The question here is which of 8 crystals of three elements has a band gap of 1.5 eV to within 0.1 eV. We calculate the band gap candidate by candidate with PBE0, using the unnamed plane-wave code.

For guidance we list the known mean atomic mass of each candidate:

\begin{tabular}{lrr}
\hline
candidate & structure & mean atomic mass (u) \\
\hline
CsPbCl3 & cubic perovskite & 89.3 \\
CsSnBr3 & cubic perovskite & 98.3 \\
TlBiSe2 & R-3m & 142.8 \\
PbZrO3 & Amm2 & 69.3 \\
CdGeAs2 & I-42d & 83.7 \\
CsPbF3 & cubic perovskite & 79.4 \\
CsPbBr3 & cubic perovskite & 116.0 \\
CdAl2O4 & spinel & 32.9 \\
\hline
\end{tabular}

For crystals of three elements, earlier results indicate that the band gap is mostly smaller where the mean atomic mass is higher. We rely on this when choosing candidates.

1. We begin with CsPbF3, whose band gap comes out at 4.6 eV.
2. This is too high, so we turn to a crystal with a higher mean atomic mass: TlBiSe2, whose mean atomic mass is 142.8 u. It gives 1.1 eV.
3. The value lies below the target, so we move to CsSnBr3, whose lower mean atomic mass of 98.3 u should help. It gives 1.5 eV.

That result lies within the tolerance, which makes this crystal the one sought. The search took three runs in total.